Adjusting pressure to reach a chosen lattice parameter a in Hf3Ti3C4 (P3m1)

The task was to determine at which pressure Hf3Ti3C4 (P3m1) has a lattice parameter a of 3.100 Å to within 0.004 Å. I answered it with r2SCAN runs in VASP. Calculations can be carried out at 0, 4, 8, 12 and 16 GPa and at no other setting.

I started at 0 GPa and obtained 3.187 Å. At this point the result is too high. I know that pressure usually shortens the lattice parameters, so the next setting to try is 8 GPa. It gave 3.141 Å. From a straight line through the last two runs I expected the target near 15.1 GPa. The run at 16 GPa, the nearest setting, gave 3.101 Å. The result lies within the tolerance of the target, so no further runs are needed.